# Exercise: screening films that contain silicon for a target electron affinity

Our target is an electron affinity of 3.81 eV, with a tolerance of 0.10 eV. The candidates are 14 films that contain silicon. We compute their electron affinities one by one with PBEsol in GPAW. Before starting, we collect the band gap of each candidate. These results come from earlier calculations and appear in the table below.

```
candidate            crystal structure                               film  band gap (eV)
SiO2(010)                           Cc                              4.4 Å            5.4
MgSiN2(110)                      I-42d                             11.4 Å            2.7
Si3GeCl(010)                         –  13 Å, H-capped, Cl at the surface            0.4
Sc2Si2O7(110)                     C2/m                              5.1 Å            3.7
Si2GeN4(010)                    P2_1/m                              6.0 Å            1.7
Si2Ge3Sn(100)                   Pmn2_1                    4.0 Å, H-capped            1.9
SiGe4Sn(010)                      Imm2                    6.2 Å, H-capped            1.0
Mg5Si5Sb2As8(11-20)                  –            10 Å, Sb at the surface            0.3
SiC2(11-20)                      P-3m1                              4.4 Å            0.2
ZnSiN2(11-20)                     R-3m                              5.6 Å            1.1
Mg2TiSiO6(100)                       –            10 Å, Ti at the surface            3.1
TiSiO4(100)                       Cmmm                             12.5 Å            1.3
SiGe(010)                         Ama2                   11.1 Å, H-capped            1.0
Si5Ge4C(100)                      Imm2                              3.7 Å            0.7
```

Among films that contain silicon, a larger band gap mostly goes with a smaller electron affinity. This is known from earlier results. It helps us choose the next candidate.

We start with SiO2(010). The calculation gives 2.88 eV. Too low. Next comes Sc2Si2O7(110), with a smaller band gap of 3.7 eV. It yields 3.28 eV. A straight line through the last two results puts the target at a band gap of about 1.4 eV. Of the remaining crystals, TiSiO4(100) comes nearest, with 1.3 eV. It gives 6.34 eV. We draw a straight line through the last two results. It reaches the target near a band gap of 3.3 eV. The closest candidate left is Mg2TiSiO6(100) (3.1 eV), which gives 3.81 eV. That is close enough to 3.81 eV. This crystal is our answer.